# Selection of crystals that contain sodium by formation energy

Which of 11 crystals that contain sodium has a formation energy of -0.6327 eV/atom, to within 0.1000 eV/atom? To answer this, the formation energy is calculated for individual candidates in turn, using LDA in Quantum ESPRESSO 7.5. Earlier calculations provide the mean nearest-neighbour distance for each candidate. These values are given in the following table.

\begin{tabular}{lrr}
\hline
candidate & structure & mean nearest-neighbour distance (Å) \\
\hline
NaSbTe2 & R-3m & 3.070 \\
Na3TaSb2O9 & P-3m1 & 2.102 \\
NaBr2F & P4/mmm & 2.391 \\
BaNaZrBiO6 & F-43m & 2.225 \\
NaGaTe2 & I4/mcm & 2.805 \\
NaLiNb2O6 & R3 & 1.948 \\
NaLi2As & Heusler & 2.715 \\
Na4Ta3NbO12 & Im-3m & 2.121 \\
Na3TaO8 & I-42m & 1.739 \\
NaGaSe2 & I4/mcm & 2.593 \\
NaZn2Al2 & I4/mmm & 2.663 \\
\hline
\end{tabular}

Previous results for crystals that contain sodium suggest that a larger mean nearest-neighbour distance is mostly accompanied by a higher formation energy. The next candidate is chosen on this basis.

A first calculation, for Na3TaO8, gives -1.6393 eV/atom. The result lies below the target, so Na4Ta3NbO12 is taken next because of its larger mean nearest-neighbour distance of 2.121 Å. It gives -2.9077 eV/atom. The calculation for Na4Ta3NbO12 runs against the rule of thumb, moving the result away from the target. Other influences besides the mean nearest-neighbour distance must be present. The search continues. To raise the result, the next crystal has a larger mean nearest-neighbour distance: NaSbTe2, at 3.070 Å. Its calculation gives -0.4381 eV/atom. With the result too high, a candidate with a smaller mean nearest-neighbour distance is selected, namely NaGaTe2 at 2.805 Å. It yields -0.5664 eV/atom. This crystal matches the target of -0.6327 eV/atom within the tolerance. The search ends after four runs.